Among 8 crystals of space group P6_3/mmc, we look for a bulk modulus of 103.42 GPa with a tolerance of 2.00 GPa. The bulk modulus of each candidate is calculated with EAM in LAMMPS, one at a time. From earlier calculations, the mean nearest-neighbour distance of every candidate is already known:

| candidate | mean nearest-neighbour distance (Å) |
|---|---|
| Au | 2.8800 |
| Mg | 3.1780 |
| Ag | 2.8870 |
| Pd | 2.7440 |
| Ni2Mo | 2.4938 |
| TiAg3 | 2.8944 |
| CoCu3 | 2.5250 |
| Ag3Pt | 2.8083 |

For crystals of space group P6_3/mmc, earlier results give a useful rule: when the mean nearest-neighbour distance is larger, the bulk modulus is mostly lower. The choice below follows this rule. The first candidate is Pd. Its bulk modulus comes out as 193.55 GPa. This is too high, so the next candidate should have a larger mean nearest-neighbour distance. We take Mg, whose mean nearest-neighbour distance is 3.1780 Å. It gives 37.35 GPa. This is too low, so the next candidate should have a smaller mean nearest-neighbour distance. We take Ag, whose mean nearest-neighbour distance is 2.8870 Å. It gives 104.09 GPa. The value is within the tolerance. This crystal is therefore the one sought, and the search ends after three runs.